Among 11 crystals that contain oxygen, the aim is one with a mean nearest-neighbour distance of 1.917 Å, give or take 0.020 Å. The mean nearest-neighbour distance is calculated with MACE-MPA-0 in MACE for one candidate after another.

The mean atomic mass of every candidate is already known and is listed below.

\begin{tabular}{lrr}
\hline
candidate & structure & mean atomic mass (u) \\
\hline
HfSi2GeO8 & P1 & 36.3 \\
GdY3Cu2O8 & Amm2 & 48.5 \\
WPbO5 & Amm2 & 67.3 \\
AlGaCu2O4 & P-6m2 & 36.0 \\
Ca3VBiO7 & I4mm & 41.0 \\
BaSr2CaSb2O & I4mm & 87.5 \\
SrCaTiMnO6 & Pmmm & 32.6 \\
NaNO2 & Imm2 & 17.2 \\
YAl2GaO6 & R32 & 30.9 \\
LaNbPb2O6 & Fm-3m & 74.2 \\
LaYTa2O8 & P2 & 59.8 \\
\hline
\end{tabular}

Previous results offer a hint for crystals that contain oxygen: where the mean atomic mass is higher, the mean nearest-neighbour distance is mostly larger too.

First up is WPbO5, with a result of 1.957 Å.

Since the value is above the target, LaYTa2O8 follows, its mean atomic mass of 59.8 u being lower. It returns 2.006 Å.

The result for LaYTa2O8 moved away from the target, against the rule of thumb, so mean atomic mass is not all that counts. The search goes on. Since the value is above the target, GdY3Cu2O8 follows, its mean atomic mass of 48.5 u being lower. It returns 2.128 Å.

Here GdY3Cu2O8 goes the wrong way, which shows that mean atomic mass is not the whole story. The search continues. Since the value is above the target, AlGaCu2O4 follows, its mean atomic mass of 36.0 u being lower. It returns 1.899 Å.

This is the crystal the search was looking for, found after four runs.